**In-plane stress of CsKY2Cd2N4 (I-42m) as a function of biaxial strain in the (001) plane**

This part of the data set records a search for the biaxial strain in the (001) plane that brings the in-plane stress of CsKY2Cd2N4 (I-42m) to -1.2 GPa, to within 0.2 GPa, using calculations with PET-MAD-S 1.6 in UPET 0.3.1. Runs can be carried out at -1.6, -0.8, +0.8 and +1.6 % and at no other settings.

At +0.8 %, the starting point, the calculation yields 1.1 GPa. The value so far was too high, and since more stretching needs more tensile stress, the search moved to -0.8 %, which gave -1.2 GPa. This is within the tolerance of the target, so the search ended here after two runs.